Finding the strain along [100] under uniaxial stress at which In2PBr (Pmn2_1) has the minimum direct gap we want

The goal is a minimum direct gap of 0.941 eV for In2PBr (Pmn2_1), within 0.020 eV. We look for the strain along [100] under uniaxial stress that gives it. The runs use PBE+D3(BJ) in VASP 6.6.1. There are runs at -1.5, 0, +1.5 and +3 %. Those are the only settings we can use.

We start at +3 %. The result is 0.705 eV. At the extreme setting used first, the computed value is too low. The remaining settings lie on a single side, and +1.5 % is taken next. It gives 0.813 eV. Use the last two points for a linear estimate. That gives about -0.3 %. The available setting nearest to it is 0 %, with 0.929 eV. That is close enough to the target. The search took three runs.